Using PBEsol in VASP 6.6.1, we searched for the pressure at which MnHO2 (P2_1/c) has a lattice parameter b of 4.919 Å, within 0.010 Å. Only 0, 4, 8 and 16 GPa are available as settings for the runs.

The first run, at 0 GPa, gives 5.193 Å. It is known that pressure usually shortens the lattice parameters. The result so far was too high, so the next setting was 4 GPa. This gave 5.104 Å.

From a straight line through the last two results, the target lies at about 12.3 GPa. At 16 GPa, the closest setting, the value is 4.913 Å. The target was 4.919 Å, and this result is within the tolerance. The search ended after three runs.